We look for the biaxial strain in the (11-20) plane that brings the mean nearest-neighbour distance of ZrHf5N6 (P-6m2) to 2.22 Å, to within 0.01 Å, calculating with MACE-MPA-0 in MACE. Only the settings -3.6, -2.4, -1.2 and 0 % were available for the calculations.

Our first run is at 0 %, and it comes out at 2.27 Å. The value so far is too high. Since stretching a crystal usually moves its atoms apart, the next setting should lie on the side that corrects this, so we try -2.4 %, which gives 2.22 Å. The result is within the tolerance, so the search is complete after two runs in total.